Problem: at which biaxial strain in the (100) plane does the strain normal to the plane of ZrHfTiSiO8 (P2) reach 1.3 %, within 0.2 %? We answer this with calculations using LDA in SIESTA. The allowed settings are -2, -1, +1 and +2 %, and no others.

A first calculation at -2 % yields 2.4 %. The value so far is too high. We know that a crystal that is stretched in a plane usually gets thinner across it. This tells us which side to search. The next setting is +1 %, and it gives -1.2 %. A linear estimate from the last two runs gives about -1.1 %. The nearest setting we can use is -1 %. There the value is 1.2 %. The result agrees with the target 1.3 % within the tolerance. We stop after three runs.

All runs from this exercise are collected in the following table. The order is the order of calculation.

```json
[
  {"strain (%)": -2, "normal strain (%)": 2.4},
  {"strain (%)": 1, "normal strain (%)": -1.2},
  {"strain (%)": -1, "normal strain (%)": 1.2}
]
```